Here we search among crystals. There are 11 crystals of space group Amm2 that contain oxygen to choose from. We want a density of states near the Fermi level of 0.364 states/eV per atom (within 0.010 states/eV per atom). Each calculation uses GPAW with PBE and covers one candidate.

Each candidate's mean atomic mass is known in advance. The table gives it:

| candidate | mean atomic mass (u) |
|---|---|
| ZrGeS3O | 46.01 |
| WGeO5 | 48.07 |
| NbGeO3 | 42.71 |
| Ba2NbFeO6 | 51.94 |
| TiWO5 | 44.53 |
| NbFePb2O6 | 65.91 |
| KScRu2O6 | 38.22 |
| KScNb2O6 | 36.59 |
| BaSrCu2O4 | 52.00 |
| BaCaRu2O6 | 47.55 |
| ZrHfS3O | 63.65 |

Here a rule from crystals of space group Amm2 that contain oxygen helps. As the mean atomic mass goes up, the density of states near the Fermi level mostly goes down in these crystals. We choose accordingly.

Candidate one is ZrHfS3O, with a result of 0.042 states/eV per atom. Since the value is too low, a crystal with a lower mean atomic mass is chosen next. This is ZrGeS3O, with 46.01 u, and it gives 0.245 states/eV per atom. To bring the value up, the next candidate has a lower mean atomic mass: KScRu2O6 (38.22 u). The result is 0.633 states/eV per atom. From a straight line through the last two results, we expect the target near a mean atomic mass of 43.62 u. Among those left, NbGeO3 is nearest, with 42.71 u. There we get 0.370 states/eV per atom. The search ends here. NbGeO3 comes out at 0.370 states/eV per atom, which meets the target of 0.364 states/eV per atom.